**Locating the biaxial strain in the (0001) plane at which TaNb3Co8 (R3m) attains a required volume per atom**

Using the unnamed code with PBEsol, we determined which biaxial strain in the (0001) plane brings the volume per atom of TaNb3Co8 (R3m) to 11.98 Å³, allowing a deviation of 0.05 Å³. Runs are available at -3, -1.5, 0, +1.5 and +3 % and at no other settings.

We began at 0 %, which yields 12.22 Å³. The value obtained so far is too high. Since stretching a crystal usually gives it more volume, the next run was made at -1.5 %, which gives 11.99 Å³. As this falls within the tolerance, the search stops, having taken two runs in total.